### Finding the biaxial strain in the (001) plane that gives ReO3 (ReO3 type) a chosen Fermi velocity

At which biaxial strain in the (001) plane does ReO3 (ReO3 type) reach a Fermi velocity of 8.747 ×10⁵ m/s, within 0.040 ×10⁵ m/s? We determine this by PBEsol calculations with VASP 6.6.1. In this protocol, the allowed settings are fixed to -2.4, -1.2, 0, +1.2 and +2.4 %. Intermediate settings cannot be run.

The starting point is -2.4 %, with a result of 9.004 ×10⁵ m/s.

Because the opening run was made at an extreme setting and already gave a value that is too high, the search can only move in one direction. We continue with 0 %, which yields 8.620 ×10⁵ m/s.

From a linear estimate through the two most recent runs, the target should lie at about -0.8 %. The next run is at -1.2 %, the nearest available setting, and gives 8.820 ×10⁵ m/s.

Between -1.2 % and 0 % there is no further setting to try. Their results bracket the target of 8.747 ×10⁵ m/s, but neither lies within the tolerance, so the search stops here. We report -1.2 % as the closest, with 8.820 ×10⁵ m/s, and note that a linear interpolation places the target at about -0.8 %.